Using GPAW 26.7.0 with PBE, we search for the share of Bi replaced by Cu at which In2Au3SnBi3 (P3m1) has a volume per atom of 27.6 Å³, to within 0.4 Å³. Runs can be done at 0, 33.3, 66.7 and 100 %, but not at any setting in between or beyond.

At 66.7 %, the first result is 23.0 Å³.

Since the result is too low and the direction is not yet known, we make a second run at 0 %. The result is 27.4 Å³.

That is close enough to the target of 27.6 Å³, so the search ends after two runs.